# Locating a prescribed minimum optical phonon frequency among crystals that contain gallium

Task: among 11 crystals that contain gallium, find one with a minimum optical phonon frequency of 92.09 cm⁻¹ (tolerance 4.00 cm⁻¹). Method: PBEsol, in VASP, one candidate per run.

The volume per atom of each candidate is known from earlier calculations:

| candidate | structure | volume per atom (Å³) |
|---|---|---|
| GaS | Pnnm | 20.03 |
| Ga2PN | Pmc2_1 | 15.30 |
| GaAs | R-3m | 23.02 |
| Ga2InSbP2 | I-4m2 | 24.53 |
| AlGaB2N4 | P3m1 | 8.36 |
| Sc3GaN4 | P-6m2 | 12.67 |
| AlGa2In2As5 | Imm2 | 24.85 |
| LuGaIn2O6 | P-6m2 | 12.82 |
| AlGaPN | Pmm2 | 15.07 |
| Al2GaInN4 | Pm | 11.87 |
| TaGaO4 | P2/c | 10.64 |

In earlier results for crystals that contain gallium, the minimum optical phonon frequency is mostly lower where the volume per atom is larger. This is used to select among the candidates. For Al2GaInN4, the first candidate, the minimum optical phonon frequency is 114.66 cm⁻¹. The result exceeds the target. Next: Ga2PN, whose volume per atom is larger (15.30 Å³). Result: 91.52 cm⁻¹. The result matches the target 92.09 cm⁻¹, so this is the crystal looked for. The search stops after two runs.